The task for MoSi2C3 (Imm2) is to find the thickness of a film with (010) faces that brings its work function to 5.239 eV, within 0.007 eV, using PBEsol calculations in VASP 6.6.1. Runs can be done at 4.8, 9.6, 14.4 and 19.2 Å only.

First run at 4.8 Å: 5.351 eV. With the starting run at the edge of the range and its value too high, all remaining candidates lie on one side. Result for 14.4 Å: 5.216 eV. Since the results at 4.8 Å and 14.4 Å bracket the target, 9.6 Å is tried next and gives 5.236 eV. That is within tolerance, so the search stops here.